# Si3Ge (P-4m2): adjusting biaxial strain in the (001) plane to reach a required volume per atom

We seek the biaxial strain in the (001) plane for which the calculated volume per atom of Si3Ge (P-4m2) equals 20.6 Å³ within 0.1 Å³. All runs use PBEsol in CP2K 2026.2. For this question, the available settings are -4.5, -3, -1.5 and 0 % only.

At 0 %, the starting point, the result is 21.0 Å³.

Result so far: too high. Physical basis for the next step: stretching a crystal usually gives it more volume. Next setting: −1.5 %, giving 20.6 Å³.

This is within the tolerance, so the search ends.